The search varies the strain along [100] under uniaxial stress until the volume per atom of GeSn3Se8 (P2/m) matches 24.81 Å³ within 0.01 Å³, using PBE+D3(BJ) in VASP. Runs are possible at -1, 0, +1 and +2 % only.

The search begins at +2 %, which yields 24.87 Å³.

The value so far is too high. Since stretching a crystal usually gives it more volume, the search moves to 0 %, which gives 24.73 Å³.

By a linear estimate from the last two runs, the target lies at about +1.1 %. At the nearest setting, +1 %, the result is 24.82 Å³.

This meets the target of 24.81 Å³ within the tolerance, so no further run follows.